Target: a density of 4.102 g/cm³ for ZrTi3O8 (P-4m2), within 0.005 g/cm³. The strain along [001] under uniaxial stress is varied, and each run is calculated with PBE in Quantum ESPRESSO. The available settings are limited to -3, -1.5, 0, +1.5 and +3 %.

At 0 %, the first run yields 4.051 g/cm³.

Because stretching a crystal usually lowers its density, a value that is too low points to the next setting, -1.5 %. It gives 4.075 g/cm³.

A straight line through the last two runs reaches the target at about -3.2 %. The nearest available setting, -3 %, gives 4.101 g/cm³.

The result meets the target of 4.102 g/cm³ within tolerance, so the search stops here, after three runs.